# Screening of crystals of space group P6_3mc that contain silicon for a target maximum zone-centre phonon frequency without LO shift

Among 13 crystals of space group P6_3mc that contain silicon, one with a maximum zone-centre phonon frequency without LO shift of 426.11 cm⁻¹, within 20.00 cm⁻¹, was sought. The maximum zone-centre phonon frequency without LO shift was calculated for one candidate at a time with UPET at the PET-MAD-S 1.6 level.

From earlier calculations, the following values of volume per atom are available for the candidates.

```
candidate   volume per atom (Å³)
WSiC2                     11.394
Ti2MoSiC2                 11.951
Ti2VSiC2                  11.465
VSiC2                     10.939
Ti2TaSiC2                 12.307
SiGe3                     22.134
MoSiC2                    11.536
TaSiC2                    12.267
SiC                       10.357
ZrSi2C3                   12.303
TiSi2C3                   11.228
Ti2WSiC2                  11.919
Zr2Mo2SiC3                12.944
```

Among crystals of space group P6_3mc that contain silicon, a larger volume per atom has mostly been found together with a lower maximum zone-centre phonon frequency without LO shift in earlier results. The choice of the next candidate is guided by this.

1. For WSiC2, calculated first, the result was 794.24 cm⁻¹.
2. Since the last result was too high, a candidate with a larger volume per atom was taken. For SiGe3 (22.134 Å³), 391.95 cm⁻¹ was obtained.
3. Since the last result was too low, a candidate with a smaller volume per atom was taken. For Zr2Mo2SiC3 (12.944 Å³), 594.42 cm⁻¹ was obtained.

The search was ended without a match. From the results obtained so far and the rule by which the search was guided, the volume per atom of the wanted crystal is expected to lie between 12.944 Å³ and 22.134 Å³, but none of the untried candidates falls in that interval. The closest result was obtained for SiGe3, with 391.95 cm⁻¹.